To find a crystal among 14 crystals of two elements with a band gap of 1.5 eV to within 0.2 eV, sequential PBE0@PBE calculations were carried out in GPAW 26.7.0. The crystal structures had been relaxed with PBE+D3(BJ) before these calculations. Each candidate is listed below together with its known mean atomic mass.

| candidate | structure | mean atomic mass (u) |
|---|---|---|
| MgCl2 | CdI2 type | 31.7 |
| HfCl4 | P2/c | 64.1 |
| CdCl2 | CdI2 type | 61.1 |
| GaS | P-6m2 | 50.9 |
| HfS3 | P2_1/m | 68.7 |
| TeI | P-1 | 127.2 |
| MoS2 | P6_3/mmc | 53.4 |
| GaSe | P6_3mc | 74.3 |
| PtO2 | P6_3mc | 75.7 |
| HgSe | P3_221 | 139.8 |
| CdI2 | R-3m | 122.1 |
| As2Se3 | C2/m | 77.4 |
| PtO2 | CdI2 type | 75.7 |
| Nb2O5 | C2/m | 38.0 |

Among crystals of two elements, a higher mean atomic mass had mostly gone with a smaller band gap in earlier results, and this was used to select the next candidate.

1. For HfS3, calculated first, the band gap came out as 2.7 eV.
2. This result was too high, so a crystal with a higher mean atomic mass was taken next: As2Se3, with 77.4 u, gave 1.5 eV.

This crystal was accordingly the one sought, and no further candidates were examined after two runs.